### The effective electron mass across crystals that contain oxygen and the crystal closest to a target

We search 13 crystals that contain oxygen for an effective electron mass of 0.49 mₑ, within 0.02 mₑ, calculating one candidate after another with vdW-DF-cx in SIESTA. The atoms sit where a prior PBE relaxation put them. The table shows the band gap of every candidate, taken from earlier calculations.

| candidate | structure | band gap (eV) |
|---|---|---|
| Sr2CaZr2O7 | I4mm | 3.0 |
| Ba3Mg2ZnB3O9F3 | R3 | 4.1 |
| AlInO3 | R32 | 2.2 |
| HfGe3O8 | Immm | 1.1 |
| HfTiPb2O6 | P4/mmm | 1.7 |
| Sr4Zr2SnPbO12 | P4/m | 1.6 |
| MgZn5O6 | R3 | 1.2 |
| Mg4ZnO5 | R-3m | 3.3 |
| MgZnO2 | Pm | 1.8 |
| HfCd2PbO6 | I4/m | 0.6 |
| SiGe2SnO8 | Cmm2 | 1.2 |
| SiGeO4 | C2 | 4.1 |
| Ba2ZrTiO6 | Pmm2 | 2.3 |

Among crystals that contain oxygen, a larger band gap has mostly gone with a larger effective electron mass in earlier results. That guides which candidate we try. We start with AlInO3: 0.24 mₑ. Below the target, so a larger band gap is next: Mg4ZnO5 with 3.3 eV. Result: 0.35 mₑ. Too low, which points to a larger band gap. Ba3Mg2ZnB3O9F3, at 4.1 eV, gives 0.49 mₑ. The search stops with this crystal, since it is the one we were looking for.